### Which of the crystals that contain calcium has the wanted band gap

Search among 9 crystals that contain calcium for a band gap of 3.22 eV, tolerance 0.10 eV. Each candidate run separately with PBE in GPAW. Volume per atom of the candidates, from earlier calculations:

```
candidate	volume per atom (Å³)
CaPbPI (Pmm2)	42.1
CaGa5 (F-43m)	20.8
CaPbO2 (P-6m2)	16.1
CaReH9 (P6_3/mmc)	8.3
CaMg2BiP (P3m1)	26.0
CaLi4CdSi2 (R-3m)	17.3
Ca2ZnCdO4 (P-42m)	16.0
CaMgF4 (Cmcm)	13.7
CaGa2GeTe (P6_3mc)	27.2
```

Earlier results on crystals that contain calcium: as the volume per atom rises, the band gap mostly falls. A larger volume per atom usually means a smaller band gap. This guides which candidate to try.

Started with Ca2ZnCdO4. Got 1.54 eV. Under target, so smaller volume per atom next. Candidate CaReH9, volume per atom 8.3 Å³. Result: 3.24 eV. This is the one. We stop here.